### Search over share of In replaced by Al for the target density of In (I4/mmm)

The goal is the share of In replaced by Al that brings the density of In (I4/mmm) to 7.2 g/cm³, with a tolerance of 0.2 g/cm³. The runs use r2SCAN in the unnamed code. The search is limited to the settings 0, 25, 50, 75 and 100 %.

The first run, at 50 %, gives 5.5 g/cm³. The value lies below the target. A single run gives no direction, so we try 75 % next and obtain 4.4 g/cm³. A straight line through the last two runs reaches the target at about 11 %. The nearest available setting is 0 %, which gives 7.3 g/cm³. This lies within the tolerance of the target, so the search ends here.